The aim was to find the biaxial strain in the (0001) plane at which the maximum zone-centre phonon frequency without LO shift of ZrWC2 (P-6m2) came to 717 cm⁻¹, within 2 cm⁻¹. The runs used PBEsol in the unnamed plane-wave code. Only a fixed set of settings was available for the simulations: -2, -1, 0, +1 and +2 %.

The search began at 0 %, which gave 697 cm⁻¹. The value was below the target, but one run gave no direction, so the next was made at -1 %, giving 708 cm⁻¹. Fitting a straight line to the last two runs gave an estimate of about -1.8 %. The closest available setting was -2 %, and it yielded 718 cm⁻¹. That was close enough to 717 cm⁻¹, and the search ended after three runs.